This search finds the biaxial strain in the (0001) plane that brings the minimum direct gap of ScGaO3 (R3c) to 3.68 eV, with a tolerance of 0.02 eV. All runs were done with PBE in Quantum ESPRESSO. Keep in mind that the calculations are available at -2, -1, 0, +1 and +2 % and at no other settings.

At +1 %, the result is 3.46 eV. The value is below the target. With only one point we cannot tell the direction, so we try -1 %, which gives 3.69 eV.

This is acceptably close to the target of 3.68 eV, so the search is complete. By interpolation between the runs, the value would hit 3.68 eV exactly at roughly -0.91 %.